Target: a minimum direct gap of 0.648 eV for Ga2In3As5 (C2), within 0.020 eV. Variable: biaxial strain in the (100) plane. Method: r2SCANh in VASP. A relaxation with r2SCAN preceded these calculations. Only the following settings are available: -1.2, 0, +1.2 and +2.4 %.

Start at +2.4 %. Result: 0.484 eV. A value that is too low at an end setting leaves one direction open. The search takes that direction. +1.2 % gives 0.659 eV. The target was 0.648 eV. This result is within the tolerance, so the search ends.